For AlB5N6 (P3m1), the strain along [1-100] under uniaxial stress is sought at which the volume per atom comes to 6.70 Å³, with a tolerance of 0.01 Å³. Each run uses GFN1-xTB as implemented in tblite 0.8.0. The available runs are restricted to the settings -2, -1, 0, +1 and +2 %.

A first calculation at -2 % gives 6.67 Å³. The last value was too low. Because stretching a crystal usually gives it more volume, the search continued at 0 %, where the value is 6.76 Å³. From the last two runs, a linear estimate puts the target at approximately -1.3 %. The next run is therefore at -1 %, the nearest setting available, and gives 6.72 Å³. Neither -2 % nor -1 %, which are neighbours among the available settings, gives a result within the tolerance, although the target of 6.70 Å³ lies between them. The nearest is -1 % with 6.72 Å³. Interpolating linearly, the target would be reached at about -1.4 %.